## Picking out a crystal of wanted mean nearest-neighbour distance from crystals of three elements

The goal is a mean nearest-neighbour distance of 2.8206 Å, within 0.0400 Å, among 14 crystals of three elements. Each candidate is calculated in turn, using optB88-vdW in SIESTA 5.4.2.

For guidance, the known mean atomic mass of every candidate is listed here.

| candidate | structure | mean atomic mass (u) |
|---|---|---|
| AlIn5Sb6 | P3m1 | 111 |
| TaNbS5 | Amm2 | 62 |
| LaAlO3 | cubic perovskite | 43 |
| Ti2PTe2 | R-3m | 76 |
| Al2InN3 | P3m1 | 35 |
| LiAlO2 | R3m | 16 |
| Al2CuIr | Heusler | 77 |
| Mg4SiGe | P4/mmm | 33 |
| PbICl | Pnma | 123 |
| HfSeS | P2/m | 97 |
| MgCdTe2 | P-4m2 | 98 |
| NaNbN2 | R-3m | 36 |
| BaHfN2 | R3m | 86 |
| KCaCl3 | cubic perovskite | 37 |

Guiding the search is a trend seen earlier in crystals of three elements, whose members with a higher mean atomic mass mostly show a larger mean nearest-neighbour distance. First up is Al2CuIr: 2.6134 Å. Too low. Moving to a higher mean atomic mass, we try MgCdTe2 (98 u) and get 2.8277 Å. Here the search ends, since this is the crystal that was looked for.